For Ti2CoW (P4/mmm), we want the share of Co replaced by Ni that gives a density of 9.76 g/cm³ within 0.01 g/cm³. Calculations with PBEsol in the unnamed plane-wave code settle this. Keep in mind that runs can be done only at 0, 33.3, 66.7 and 100 %.

We start at 33.3 % and obtain 9.88 g/cm³. Too high so far, and with one point the direction is unknown. The run at 66.7 % gives 9.82 g/cm³.

The last step went the right way but not far enough, so we go further, to 100 %. It gives 9.76 g/cm³. That meets the target: at 100 %, the result is 9.76 g/cm³, after three runs in all.